Target in-plane stress of Mg3P2 (Pn-3m): scan over biaxial strain in the (111) plane

Calculations with SevenNet-0 in SevenNet 0.13.0 were run for Mg3P2 (Pn-3m) to find the biaxial strain in the (111) plane giving an in-plane stress of -1.0 GPa, within 0.2 GPa. Runs were limited to -1.5, -0.75, +0.75 and +1.5 %, and the answer was sought among these settings only.

A first run was made at -1.5 %. It gave -1.7 GPa. The result was too low, and it is known that more stretching needs more tensile stress. The search therefore moved to -0.75 %, which gave -0.9 GPa. With this result inside the tolerance, the search was complete after two runs.